A target minimum optical phonon frequency among crystals that contain nickel

Using MACE with MACE-MPA-0, we calculate the minimum optical phonon frequency of 12 crystals that contain nickel one at a time until one comes within 3.00 cm⁻¹ of 73.17 cm⁻¹. Earlier calculations give the volume per atom of each candidate, as listed below.

```
candidate,structure,volume per atom (Å³)
Ti2NiSi6,Immm,15.3
NbAl5Ni2,I4/mmm,13.8
Ni3Pt5,Cmm2,14.1
Al2NiAg,R-3m,14.6
GaNi5P,P4/mmm,11.7
NiAgPt2,P4/mmm,15.0
NiCu2Pt,R3m,12.9
Ta2Ni3,P4/nmm,13.8
NiPdRh4S8,F-43m,17.1
FeNiW4B4,C2/m,10.4
Ni3Pd2,Immm,12.9
Ni3Au3Sn2,Pm,16.2
```

Earlier results for crystals that contain nickel show that those with a larger volume per atom mostly have a lower minimum optical phonon frequency, which helps guide the choice here.

First up is Al2NiAg, which gives 59.62 cm⁻¹. Since the result is below the target, the next candidate should have a smaller volume per atom. We pick NbAl5Ni2 (13.8 Å³), which gives 136.55 cm⁻¹. A linear estimate through the two most recent results gives a volume per atom of about 14.5 Å³. Of the candidates still available, Ni3Pt5 lies nearest at 14.1 Å³, and its result is 74.45 cm⁻¹. That makes it the crystal the search was after, and it ends after three runs.